# Finding a crystal with a chosen change in volume per atom among bismuth-doped crystals

We have 12 bismuth-doped crystals and want one whose change in volume per atom is 2.3 %, give or take 0.2 %. We calculate the change in volume per atom for one candidate after another with PBE in VASP 6.6.1.

Earlier calculations already give the distance to the site's neighbours of each candidate, so we list them here.

| candidate | crystal structure | defect | mean distance to neighbours (Å) |
|---|---|---|---|
| Ag2Se | P2_12_12_1 | Bi-doped, cell of 24 atoms | 3.02 |
| HfSn3O8 | Cmmm | Bi-doped, cell of 24 atoms | 2.23 |
| Si4GeSn3 | P-43m | Bi-doped, cell of 32 atoms | 2.77 |
| Sn2Pb3SeS4 | Cm | Bi-doped, cell of 30 atoms | 2.94 |
| Ti2CdNiO6 | R3 | Bi-doped, cell of 40 atoms | 2.35 |
| PtRhO4 | Cmmm | Bi-doped, cell of 24 atoms | 2.15 |
| MgTe | wurtzite | Bi-doped, cell of 36 atoms | 3.16 |
| CoCl2 | I-42d | Bi-doped, cell of 30 atoms | 2.65 |
| CaZn2Sb2 | P-3m1 | Bi-doped, cell of 30 atoms | 3.21 |
| SnPbTeS | R3m | Bi-doped, cell of 28 atoms | 3.18 |
| LaYAl2O6 | R32 | Bi-doped, cell of 40 atoms | 2.38 |
| Si3N4 | Fd-3m | Bi-doped, cell of 28 atoms | 2.19 |

If we look at earlier results for bismuth-doped crystals, a larger distance to the site's neighbours mostly comes with a smaller change in volume per atom. We choose the next candidate with that in mind. The first candidate is Bi-doped LaYAl2O6, which gives 0.8 %. The result is below the target, so we go for a smaller distance to the site's neighbours. With Bi-doped PtRhO4, at 2.15 Å, we get 4.3 %. We take a linear estimate through the last two results: a distance to the site's neighbours of about 2.28 Å. The best match left is Bi-doped HfSn3O8, at 2.23 Å, which gives 3.1 %. Fitting a straight line to the last two results, we land at a distance to the site's neighbours of roughly 2.28 Å. Among those left, Bi-doped Ti2CdNiO6 is closest with 2.35 Å, and it gives 1.9 %. The target is 2.3 %, and the results plus the guiding rule place the wanted distance to the site's neighbours somewhere between 2.23 Å and 2.35 Å. When we check the candidates we have not run yet, none of them has a distance to the site's neighbours in that band. The search therefore ends here, with Bi-doped Ti2CdNiO6 closest at 1.9 %.